Among 9 films that contain phosphorus, a crystal is sought whose ionisation energy equals 5.67 eV to within 0.06 eV. Candidates are calculated one after the other with r2SCAN in VASP. The mean nearest-neighbour distance of each candidate is known from earlier calculations and is listed below.

| candidate | crystal structure | film | mean nearest-neighbour distance (Å) |
|---|---|---|---|
| Al2BAsP2(100) | Imm2 | 3.7 Å | 2.0552 |
| Sr3P4(010) | Fdd2 | 12.9 Å | 2.5818 |
| CaCd2P2(11-20) | P-3m1 | 8.5 Å | 2.6590 |
| GaAlP2(11-20) | P3m1 | 5.8 Å | 2.3241 |
| AlIn2AsP2(010) | Cm | 6.2 Å | 2.4313 |
| GaBP2(11-20) | R3m | 7.1 Å | 2.0352 |
| GaP(110) | zinc blende | 5.8 Å | 2.3340 |
| Al5As3P2(100) | I-4m2 | 5.9 Å | 2.3830 |
| AlP(10-10) | wurtzite | 13.4 Å | 2.3280 |

Among films that contain phosphorus, a larger mean nearest-neighbour distance has mostly gone with a lower ionisation energy in earlier results, and the search makes use of this.

A first calculation for AlIn2AsP2(010) yields 5.50 eV.

As the value falls short of the target, the next candidate is chosen with a smaller mean nearest-neighbour distance. This is Al5As3P2(100) (2.3830 Å), which yields 5.64 eV.

The result matches the target of 5.67 eV, so this is the crystal that was looked for.